### Finding the pressure at which Ni3Ge (Cu3Au type) reaches a target lattice parameter a

At which pressure does the lattice parameter a of Ni3Ge (Cu3Au type) reach 3.5189 Å, within 0.0020 Å? I answer this with PET-OMAD-S calculations in UPET 0.3.1. Runs are available at 0, 2, 4, 6 and 8 GPa and at no other settings.

My first run is at 0 GPa. It gives 3.5230 Å. So far the result is too high. Because pressure usually shortens the lattice parameters, the next run used 2 GPa. It gives 3.5121 Å. I found no setting that works. The target of 3.5189 Å lies between the results for 0 GPa and 2 GPa, which are neighbours in the list, yet both miss the tolerance. Closest: 0 GPa, with 3.5230 Å. Linear interpolation puts the target near 0.8 GPa.